**Finding the pressure that gives Rh (fcc) the wanted lattice parameter a**

Goal: find the pressure that brings the lattice parameter a of Rh (fcc) to 3.7490 Å, give or take 0.0020 Å. Method: PBEsol, code: VASP. The setup allows runs at 0, 2.5, 5, 7.5 and 10 GPa and at nothing in between.

Our first setting is 0 GPa. It gives 3.7792 Å. The value so far is too high. Since pressure usually shortens the lattice parameters, the next setting to try is 5 GPa, which gives 3.7588 Å. The linear estimate from the two latest results is about 7.4 GPa. At 7.5 GPa, the nearest available setting, the result is 3.7493 Å. That is close enough to 3.7490 Å to count, so the search ends after three runs.